Which of the films that contain antimony has the wanted ionisation energy

We are looking for an ionisation energy of 3.98 eV, within 0.05 eV, among 14 films that contain antimony. The ionisation energy is calculated for one crystal at a time, with PBE+D3(BJ) in CP2K 2026.2. The atomic positions and cell shapes were taken from a relaxation with PBE.

From earlier calculations we already know the band gap of every candidate:

```
candidate           crystal structure                     film  band gap (eV)
Ga5Sb3As2(110)                      –  11 Å, As at the surface          0.355
Ga4InSb2As3(010)                 Imm2                    8.5 Å          0.361
BaCdSbF(100)                   P4/nmm                    9.3 Å          0.801
GaAlSb2(11-20)                    R3m                    4.4 Å          1.175
KSbS2(001)                       C2/c                    5.9 Å          1.508
Al2In3Sb3As2(100)                Imm2                    4.4 Å          1.046
NaSbO3(10-11)                     R-3                   18.0 Å          1.632
Ga2SbAs(11-20)                    R3m                    8.5 Å          0.767
AlSb(11-20)                  wurtzite                    8.8 Å          1.288
AuSbTe2(11-20)                    R3m                    4.1 Å          0.149
Ga5Bi2Sb3(110)                      –  11 Å, Bi at the surface          0.295
Al3Ga2SbAs4(11-20)                R3m                    4.1 Å          1.707
GaIn4Sb5(11-20)                   R3m                    7.0 Å          0.298
GaSb(110)                 zinc blende                    8.8 Å          0.521
```

Earlier results for films that contain antimony show that those with a larger band gap mostly have a higher ionisation energy. We use this to guide the choice. We start with Ga5Sb3As2(110), which gives 4.63 eV. Since the result exceeds the target, the next candidate has a smaller band gap. This is AuSbTe2(11-20) (0.149 eV), which gives 4.01 eV. This crystal meets the target, and we have found it after two runs.